Setting the strain along [1-100] under uniaxial stress to match a wanted volume per atom for TaSi2 (P6_422)

We want to find the strain along [1-100] under uniaxial stress at which TaSi2 (P6_422) has a volume per atom of 14.06 Å³, give or take 0.03 Å³. The runs use PET-OMAD-S in UPET. The set of settings that can be run is fixed to -3, -1.5, 0, +1.5 and +3 %.

The first run, at 0 %, gives 14.31 Å³.

The result so far is too high. Since stretching a crystal usually gives it more volume, the next run moves to -3 %, which gives 14.04 Å³.

This meets the target within the tolerance. The search took two runs in total.